Which thickness of a film with (010) faces gives TaW (Cmmm) a mean nearest-neighbour distance of 2.7566 Å, to within 0.0020 Å? EAM runs in LAMMPS 22 Jul 2025 settle this. The accessible settings are limited to 4.6, 9.3, 13.9 and 18.5 Å.

First run: 13.9 Å, giving 2.7669 Å. The value is above the target, but one run cannot show the direction. At 4.6 Å the result is 2.7269 Å. With the target between the results at 4.6 Å and 13.9 Å, the next setting is 9.3 Å, giving 2.7556 Å. The target 2.7566 Å is met within the tolerance, and the search ends.

In order, the runs were as follows.

| thickness (Å) | mean nearest-neighbour distance (Å) |
|---|---|
| 13.9 | 2.7669 |
| 4.6 | 2.7269 |
| 9.3 | 2.7556 |